Search over 9 crystals of three elements for a minimum direct gap of 2.5 eV, within 0.1 eV. One PBEsol calculation per candidate, run in GPAW. All geometries come from a prior relaxation with LDA.

The mean atomic mass is already known for every candidate:

<table>
<tr><th>candidate</th><th>structure</th><th>mean atomic mass (u)</th></tr>
<tr><td>ZrTiO4</td><td>I-4m2</td><td>33.8</td></tr>
<tr><td>Si2GeO6</td><td>C222</td><td>25.0</td></tr>
<tr><td>AgNO3</td><td>R-3c</td><td>34.0</td></tr>
<tr><td>Hf3TiO8</td><td>Pmm2</td><td>59.3</td></tr>
<tr><td>ZrPbS3</td><td>Pnma</td><td>78.9</td></tr>
<tr><td>TaGaO4</td><td>P1</td><td>52.4</td></tr>
<tr><td>SrLiSb</td><td>Pnma</td><td>72.1</td></tr>
<tr><td>FeAsS</td><td>P2_1/c</td><td>54.3</td></tr>
<tr><td>GaAlAs2</td><td>P3m1</td><td>61.6</td></tr>
</table>

In earlier results for crystals of three elements, mean atomic mass and minimum direct gap mostly move in opposite directions: a higher mean atomic mass goes with a smaller minimum direct gap. The next candidate is chosen on that basis.

First candidate: AgNO3, minimum direct gap 1.6 eV. Too low. Si2GeO6, whose mean atomic mass is 25.0 u, is lower in mean atomic mass and gives 4.8 eV. From the last two results on a straight line, the target lies at about 31.5 u in mean atomic mass. The run on ZrTiO4 (33.8 u) gives 2.5 eV. This crystal is the one that was looked for, and the search ends.